**Al2AsP (P3m1): change in volume per atom against pressure**

Runs in UPET with PET-OMat-S are used to find the pressure at which the change in volume per atom of Al2AsP (P3m1) comes to −1.9 %, to within 0.1 %. No setting other than 0.5, 1, 1.5 and 2 GPa can be run.

First run at 0.5 GPa: the result is −0.7 %. The first run used the setting at one end of the range, and its value was too high. Only settings on one side remain, so 1.5 GPa is next. It gives −1.9 %. That meets the target of −1.9 % within the tolerance, so no further runs are needed.